## Biaxial strain in the (001) plane as a control parameter for the mean nearest-neighbour distance of In5Sb2As2P (Imm2)

The mean nearest-neighbour distance of In5Sb2As2P (Imm2) was calculated with MACE 0.3.16 at the MACE-MPA-0+D3(BJ) level for several values of the biaxial strain in the (001) plane, until a value of 2.656 Å was reached within 0.002 Å. The search is limited to the values -1.5, 0, +1.5 and +3 %, at which calculations can be performed.

The search was started at 0 %, where 2.643 Å was found.
The value obtained so far was too low. Since stretching a crystal usually moves its atoms apart, the search moved to +1.5 %, which gave 2.651 Å.
A linear estimate from the previous two runs suggests +2.4 %. Accordingly, +3 % was chosen as the nearest available setting, yielding 2.660 Å.
The search ends without a suitable setting. The target of 2.656 Å lies between the results for the neighbouring settings +1.5 % and +3 %, but neither of them is within the tolerance. The closest result, 2.660 Å, is obtained with +3 %. Linear interpolation between the two results places the target at approximately +2.3 %.